The task is to find which of 9 crystals of space group Pmmm has an effective electron mass of 0.779 mₑ, within 0.030 mₑ. We calculate the effective electron mass for one candidate at a time with PBEsol in VASP.

The table below lists the minimum direct gap of each candidate, taken from earlier calculations.

| candidate | minimum direct gap (eV) |
|---|---|
| K2SnPbIBr5 | 0.6 |
| Cs2SnPbIBr5 | 0.6 |
| Rb2SnPbIBr5 | 0.6 |
| SnSiO4 | 1.7 |
| NaZnHBr2 | 2.3 |
| NaZnHCl2 | 3.3 |
| HfTi2SiO8 | 1.3 |
| SrHfTiPbO6 | 2.4 |
| Hf2SiGeO8 | 1.6 |

Within crystals of space group Pmmm, earlier results link the two properties. Crystals with a larger minimum direct gap mostly have a larger effective electron mass, and we pick the next candidate with this in mind.

We start with SnSiO4, which gives 0.261 mₑ.

We are below the target. The next crystal, NaZnHCl2, has a larger minimum direct gap (3.3 eV) and gives 0.764 mₑ.

NaZnHCl2 meets the target with 0.764 mₑ, after two runs.